For Mo6C5 (C2/m), the strain along [100] under uniaxial stress is varied until the density comes within 0.006 g/cm³ of 8.572 g/cm³, with each setting calculated in GPAW at the PBEsol level. Only the settings 0, +1, +2 and +3 % are available for runs.

The search is started at +1 %, where 8.653 g/cm³ is found. Because stretching a crystal usually lowers its density and the current value is too high, +2 % is chosen for the next run. It yields 8.612 g/cm³. A linear estimate places the target at about +3.0 %. Since +3 % is the nearest setting available, the next run is made there, with a result of 8.570 g/cm³. With this result inside the tolerance, the search is complete after three runs.